For HfTi3O8 (C2/m), we ask which biaxial strain in the (100) plane gives a band gap of 1.926 eV, with a tolerance of 0.007 eV, and answer it with PBEsol runs in Quantum ESPRESSO. Runs can be performed at -2, -1, 0, +1 and +2 %, but not at any intermediate setting.

The first calculation, at 0 %, yields 1.963 eV. The value is above the target. A second run at -2 % is needed to find the direction, and gives 2.039 eV. A straight line through the last two runs reaches the target at about +1.0 %. The nearest available setting, +1 %, gives 1.928 eV. The result falls within the tolerance, and no further runs are needed.